At which thickness of a film with (0001) faces does the density of states near the Fermi level of Ti (hcp) reach 1.470 states/eV per atom, within 0.030 states/eV per atom? Calculations with PBE in FLEUR MaX-R8.1 answer this. These calculations start from structures that had been relaxed with PBEsol, not with the method used for the values themselves. Calculations are available only at the following settings: 4.6, 9.2, 13.7 and 18.3 Å.

We start at 18.3 Å and obtain 1.356 states/eV per atom. Since the first run already sat at one end of the range of settings and its value was too low, the remaining candidates all lie on one side of it. Of these, 13.7 Å comes next, and it gives 1.469 states/eV per atom. This is within the tolerance of the target, so the search ends here.